### Adjusting biaxial strain in the (001) plane to reach a target in-plane stress in Mg5ZnO6 (Cmmm)

The task is to find the biaxial strain in the (001) plane that brings the in-plane stress of Mg5ZnO6 (Cmmm) to −2.392 GPa within 0.300 GPa. To this end, calculations were performed with PBEsol in Quantum ESPRESSO. Only the settings -1, -0.5, +0.5 and +1 % are open to calculation in the present work.

The initial run was made at +0.5 % and produced 1.481 GPa. It is established that more stretching needs more tensile stress. Given that the value so far is too high, the next setting to examine is −1 %, and its result is −3.365 GPa. On a straight-line estimate through the last two results, the target lies at about −0.70 %. The next run was therefore made at −0.5 %, the nearest possible setting, and gave −1.633 GPa. Between the neighbouring settings −1 % and −0.5 % the result passes the target of −2.392 GPa, yet neither setting lies within the tolerance. The nearest result is that of −0.5 %, namely −1.633 GPa. Interpolating linearly, the target would be reached at roughly −0.72 %.

The following table records each of these runs in the sequence in which it was performed.

| strain (%) | in-plane stress (GPa) |
|---|---|
| 0.5 | 1.481 |
| −1 | −3.365 |
| −0.5 | −1.633 |